The aim here is to find, among 11 crystals that contain selenium, one with an elastic constant C33 of 35.03 GPa to within 0.90 GPa. Each candidate is calculated in turn using r2SCAN+D3(BJ) in VASP.

The formation energy of every candidate is already known from earlier calculations. The table below collects these values.

| candidate | structure | formation energy (eV/atom) |
|---|---|---|
| ZrSeS | P-3m1 | -1.5236 |
| Zr2Se3S | P-3m1 | -1.6481 |
| Se2C | rutile | 0.6798 |
| Al2TeSe | P3m1 | -0.5845 |
| TaSe2 | CdI2 type | -0.9045 |
| Ga4TeSeS2 | P3m1 | -0.6295 |
| Al2TeSe | P6_3mc | -0.5851 |
| Ga2TeSe | R3m | -0.5179 |
| Ga2TeSe | P6_3mc | -0.5164 |
| NbSe2 | P6_3/mmc | -0.9876 |
| Sb4Se3 | R-3m | -0.1873 |

The choice is guided by earlier results for crystals that contain selenium: those whose formation energy is higher mostly have an elastic constant C33 that is lower.

The first candidate is Zr2Se3S, with an elastic constant C33 of 37.72 GPa.

Too high, so a higher formation energy is called for. The next choice is ZrSeS, at -1.5236 eV/atom, and it yields 38.69 GPa.

Against the rule of thumb, the result for ZrSeS moved away from the target, so the formation energy is clearly not all that counts. The search continues. Since the result is above the target, the next candidate should have a higher formation energy. We pick NbSe2 (-0.9876 eV/atom), which gives 50.15 GPa.

This moves away from the target despite the rule of thumb, a reminder that the formation energy is only a rough guide. We continue with NbSe2 set aside. With the result above the target, we try Sb4Se3, whose formation energy of -0.1873 eV/atom is higher. Its result is 31.81 GPa.

A linear estimate through the two most recent results gives a formation energy of about -0.3278 eV/atom. Of the candidates still available, Ga2TeSe (P6_3mc) lies nearest at -0.5164 eV/atom, and its result is 35.38 GPa.

That settles it: this is the crystal the search set out to find.